At which biaxial strain in the (001) plane does the mean nearest-neighbour distance of AlIn2Sb2N (I-4m2) reach 2.429 Å, within 0.001 Å? Calculations with PBEsol in Quantum ESPRESSO are used to find out. Runs can be done only at -3, -2, -1 and 0 %, and at no other settings.

First up is 0 %, giving 2.444 Å. −1 % comes next, because the value is too high and stretching a crystal usually moves its atoms apart. This run gives 2.437 Å. By a linear estimate from the last two points, the target sits at about −2.1 %. The run at −2 %, the closest available, gives 2.429 Å. This result is within tolerance, and the search is done.